We want to know the biaxial strain in the (100) plane at which LuYInNi2 (Amm2) has a volume per atom of 20.320 Å³, to within 0.030 Å³. The runs below were done with MACE-MPA-0 in MACE. Calculations are available only at the following settings: 0, +1, +2 and +3 %.

We start at 0 %, which gives 20.132 Å³.

The value so far is too low. Since stretching a crystal usually gives it more volume, the next run moves to +1 %, which gives 20.318 Å³.

The result lies within the tolerance, and no further runs are needed.